The lattice parameter a of GeSb2Te2Se2 (R3m) depends on the share of Se replaced by As. We look for the share of Se replaced by As that gives 4.081 Å, within 0.002 Å. For this we run r2SCAN+rVV10 calculations in the unnamed code. Settings in between cannot be run. The allowed settings are 0, 5.56, 12.5 and 25 %.

The first setting tried is 12.5 %. It yields 4.096 Å.

We are above the target. With one run, the trend is unknown. The next run is at 0 % and gives 4.125 Å.

A straight line through the last two runs reaches the target at about 19.0 %. The nearest available setting is 25 %. It gives 4.082 Å.

This result matches 4.081 Å within the tolerance. So the search is complete.